**Matching a wanted density within crystals that contain tantalum**

The task: find, among 12 crystals that contain tantalum, a crystal whose density is 7.8 g/cm³ within 0.2 g/cm³. We run PET-OMat-S in UPET 0.3.1, one candidate at a time. We already have the mean atomic mass of each candidate, shown below.

```
candidate            mean atomic mass (u)
TiTaWC3 (C2/m)                      74.78
Ti2Ta2Cu5Ag (P4mm)                  88.32
TaNbCo4 (P-6m2)                     84.93
Ta2NiO6 (P4_2/mnm)                  57.40
Ta2Se3 (P2_1/m)                    119.76
TaNbAl4Co6 (Pmm2)                   61.28
Ta2PC (P4/mmm)                     101.22
Ta2NiO6 (Cmmm)                      57.40
TaCu (C2/m)                        122.25
TiTaAl2Ru4 (P4/mmm)                 85.88
TaFeO4 (C2/m)                       50.13
K2TaNbO6 (R3m)                      44.80
```

Among crystals that contain tantalum, a higher mean atomic mass has mostly gone with a higher density in earlier results. That guides which candidate we try.

Starting with Ta2PC, we get 12.1 g/cm³. Since that is too high, we choose TaFeO4, with a lower mean atomic mass of 50.13 u, and obtain 6.3 g/cm³. Drawing a line through the last two points, the target sits near a mean atomic mass of 63.34 u. TaNbAl4Co6 comes closest with 61.28 u and gives 7.9 g/cm³. That is close enough to 7.8 g/cm³. This crystal is the answer, and the search took three runs.